In this exercise, we look for the biaxial strain in the (111) plane at which AlP (zinc blende) has a strain normal to the plane of -0.5 %, to within 0.1 %. The calculations use PBEsol in GPAW. The available runs cover -1.6, -0.8, +0.8 and +1.6 %, and no other settings.

The calculation at -0.8 % comes out at 0.5 %. At this point the result is too high, and a crystal that is stretched in a plane usually gets thinner across it. The search therefore continues with +0.8 %, which yields -0.5 %. We are within the tolerance now, so the search stops here after two runs.